Goal: find the share of Te replaced by S at which BiSb3Te4Se2 (Cm) has a mean nearest-neighbour distance of 2.810 Å, give or take 0.008 Å. Method: PBE+D3(BJ) in VASP 6.6.1. For this check, the available settings are 0, 25, 50, 75 and 100 %, so the answer has to come from one of those.

Starting point 75 %, result 2.768 Å. Below target. To see which way to go, the next run is at 100 %, with 2.737 Å. The last two runs, joined by a straight line, hit the target at roughly 41 %. 50 % is the nearest setting I can use, and it gives 2.809 Å. Good enough. The search ends here, after three runs in total.